This section determines, by PBEsol calculations in GPAW, the shear strain between [0001] and [1-100] for which the mean nearest-neighbour distance of Tl3Br2Cl (P-6m2) is 3.186 Å, within 0.002 Å. The setting can take only the values 0, +1.12, +2.25 and +3.38 %, and no others are available for calculation.

The search begins at +1.12 %, where the result is 3.203 Å.

Since the value is too high and its dependence on the setting is not yet known, a further run is made at +2.25 %. It gives 3.187 Å.

This result lies within the tolerance, and the search ended.